This entry looks for a Young's modulus of 409.16 GPa, to within 8.00 GPa, among 10 crystals that contain iridium, calculating one candidate at a time with PBE in the unnamed plane-wave code.

From earlier runs, the mean nearest-neighbour distance of each candidate is as follows.

```
candidate   structure  mean nearest-neighbour distance (Å)
AlIr        CsCl type                               2.6118
Ti2MnIr        P4/mmm                               2.6053
TaIrO4           Cmmm                               2.0154
K2IrMoO6       P4/mmm                               2.1090
IrMoO5           Amm2                               1.8943
TaCo2Ir        P4/mmm                               2.6432
Al4CuIr          R-3m                               2.5304
FeIr3      Cu3Au type                               2.7047
NiIrSi2        Pmc2_1                               2.3456
CoIrSi2          P2_1                               2.3734
```

Previous data on crystals that contain iridium link a larger mean nearest-neighbour distance to a higher Young's modulus in most cases, and that steers which candidate comes next.

1. A first calculation on Ti2MnIr returns 260.18 GPa.
2. Too low. Next is FeIr3, which has a larger mean nearest-neighbour distance (2.7047 Å), giving 407.33 GPa.

That matches the target within tolerance, and the search ends with this crystal.